At which pressure does CaO (rock salt) attain a band gap of 3.47 eV, to within 0.01 eV? This was determined from PBEsol calculations performed with Quantum ESPRESSO 7.5. Calculations are available only at the following settings: 0, 5, 10, 15 and 20 GPa.

At 0 GPa, the calculation gives 3.55 eV. A value above the target at the limiting setting restricted the search to the settings on the opposite side. Accordingly, 5 GPa was chosen for the second run, and it gave 3.53 eV. Drawing a straight line through the two most recent runs gives an estimate of about 20.0 GPa. The nearest setting available is 20 GPa, which yields 3.44 eV. A linear estimate from the last two results places the target near 15.0 GPa. At the closest available setting, 15 GPa, we obtain 3.47 eV. The tolerance is thus satisfied, and the search terminates after four runs.

The following table gathers the runs described above, arranged in the order in which they were made.

```
pressure (GPa)  band gap (eV)
0                        3.55
5                        3.53
20                       3.44
15                       3.47
```